For Tl3AsS3 (R3m), the pressure giving a mean nearest-neighbour distance of 2.5497 Å (within 0.0020 Å) is determined by rSCAN calculations in VASP 6.6.1. Calculations are available only at 0, 2, 4 and 6 GPa.

At 0 GPa, the first run yields 2.5942 Å.
As the value is too high and pressure usually brings the atoms closer together, the next run uses 2 GPa. The result is 2.5800 Å.
A linear estimate from the last two runs gives about 6.3 GPa. The closest setting available is 6 GPa, which yields 2.5503 Å.
The result meets the target of 2.5497 Å within tolerance, so the search stops here, after three runs.

The table lists every run above in the order carried out.

```
pressure (GPa),mean nearest-neighbour distance (Å)
0,2.5942
2,2.5800
6,2.5503
```